This entry searches 10 crystals of two elements for one with a volume per atom of 31.326 Å³, within 0.900 Å³. Each candidate is calculated in turn with rev-vdW-DF2 in Quantum ESPRESSO.

Below is the mean atomic mass of each candidate, known beforehand.

| candidate | structure | mean atomic mass (u) |
|---|---|---|
| AuCl3 | P2_1/c | 75.8 |
| ZrN | rock salt | 52.6 |
| PbTe | P6_3mc | 167.4 |
| GaTe | R3m | 98.7 |
| InSe | I4/mmm | 96.9 |
| GeSe | R3m | 75.8 |
| WSe3 | P4/mbm | 105.2 |
| GaN | P-6m2 | 41.9 |
| NbTe2 | Pa-3 | 116.0 |
| Bi2Te3 | R-3m | 160.2 |

For crystals of two elements, earlier results point to a simple pattern: the mean atomic mass and the volume per atom tend to rise together. A higher mean atomic mass mostly means a larger volume per atom, and the choice follows from that.

The first candidate is AuCl3, and its volume per atom comes out as 26.338 Å³. To bring the value up, a crystal with a higher mean atomic mass is needed. GaTe, with a mean atomic mass of 98.7 u, gives 30.864 Å³. That matches 31.326 Å³ within the tolerance, so this crystal is the one sought, found after two runs.